Finding the biaxial strain in the (010) plane that gives a target mean nearest-neighbour distance for Ba2SiO4 (Pnma)

Question: at what biaxial strain in the (010) plane does the mean nearest-neighbour distance of Ba2SiO4 (Pnma) reach 1.921 Å, within 0.001 Å? I answered this with PBEsol calculations in VASP. There are no runs outside -1.5, -0.75, 0, +0.75 and +1.5 %, so intermediate settings cannot be checked.

First run, at +0.75 %: 1.930 Å. Current result: too high. Stretching a crystal usually moves its atoms apart, so the correction points one way, and −0.75 % is the next run. It gives 1.921 Å. That is within the tolerance of the target, so the search stops here after two runs.